A band gap of 2.71 eV, within 0.10 eV, is the target for a search among 15 crystals that contain tin. The calculations use HSE06 in VASP, one candidate after another. All structures come from an earlier relaxation with PBE.

For each candidate, the mean atomic mass is already available:

| candidate | structure | mean atomic mass (u) |
|---|---|---|
| SnPb4Te2Se3 | Cm | 144 |
| HgSnTeSe | P4/mmm | 131 |
| Ge5Sn | P-62m | 80 |
| SnPb4Te4Se | Imm2 | 154 |
| TiSnPb2O6 | I4/m | 68 |
| K2Sn2O3 | R-3m | 52 |
| Si2Ge3Sn | Imm2 | 65 |
| Sr2SnPbO6 | Fm-3m | 60 |
| HfSnPb2O6 | P4/mmm | 81 |
| GeSnTe2 | Pm | 112 |
| Ba3Ti2SnO9 | Pmm2 | 51 |
| Mg2SiSnO6 | R3 | 29 |
| SiGe2SnO8 | Pmmm | 35 |
| MgV2SnO8 | Amm2 | 31 |
| SiGe2Sn | Cm | 73 |

For crystals that contain tin, earlier results link a higher mean atomic mass to a smaller band gap in most cases. The choice of the next candidate follows this trend.

First comes Si2Ge3Sn. Its band gap is 0.83 eV. The result is too low. A crystal with a lower mean atomic mass follows, Mg2SiSnO6 at 29 u, and gives 5.07 eV. The last two results, joined by a straight line, call for a mean atomic mass near 49 u. Among those left, Ba3Ti2SnO9 (51 u) is closest. It gives 3.35 eV. A straight line through the two latest results gives about 59 u for the mean atomic mass. The nearest candidate left, Sr2SnPbO6 at 60 u, gives 1.06 eV. A linear estimate from the last two results points to a mean atomic mass of about 54 u. The closest remaining candidate is K2Sn2O3, at 52 u, which gives 1.91 eV. The search ends without a match. From the results so far and the rule that guided the search, the wanted crystal should have a mean atomic mass between 51 u and 52 u, yet no untried candidate falls in that range. The closest result was 3.35 eV, for Ba3Ti2SnO9.